Using SIESTA 5.4.2 and optB88-vdW, the lattice parameter a is calculated for candidates from a set of 11 crystals of the NiAs type, one at a time, until a value within 0.05 Å of 3.84 Å is found.

The mean atomic mass of each candidate is already known and is listed below.

| candidate | mean atomic mass (u) |
|---|---|
| KS | 35.6 |
| ScSe | 62.0 |
| MoN | 55.0 |
| ZrN | 52.6 |
| NbN | 53.5 |
| BaO | 76.7 |
| GeTe | 100.1 |
| ScS | 38.5 |
| NiBi | 133.8 |
| ScTe | 86.3 |
| SrO | 51.8 |

Earlier results for crystals of the NiAs type show that those with a higher mean atomic mass mostly have a larger lattice parameter a. This guides the choice of candidates.

Run 1, MoN: 2.87 Å. To raise the result, GeTe is chosen, whose mean atomic mass is higher (100.1 u). Its value is 4.25 Å. Assuming a linear relation between the last two points gives 86.7 u. The remaining candidate closest to this in mean atomic mass is ScTe (86.3 u). Its value is 4.17 Å. Since the value exceeds the target, the search moves to a lower mean atomic mass. ScSe, at 62.0 u, gives 3.82 Å. This is the crystal that was looked for. No further candidates are examined.